I looked for the biaxial strain in the (0001) plane that brings the band gap of AlGaIn2O6 (P-6m2) to 1.593 eV, within 0.010 eV, using PBE in CP2K 2026.2 and trying one setting after another. I should add that I can only run the calculations at -2.25, -1.5, -0.75 and 0 % and at nothing in between.

To begin with I tried -2.25 %, which gave 1.735 eV. With the first run at the very end of the range and its value too high, there was just one direction left to go. -1.5 % came next and gave 1.678 eV. The value moved toward the target without reaching it, so the next run was at -0.75 %, further in the same direction, and came out at 1.618 eV. That step went the right way but not far enough, so I went further on to 0 %, which gave 1.558 eV. No setting reached the target in the end. -0.75 % and 0 % are neighbours among the available settings, and 1.593 eV lies between their results, yet neither result falls within the tolerance. The closer of the two is -0.75 %, with 1.618 eV, and a straight line between them reaches the target at about -0.44 %.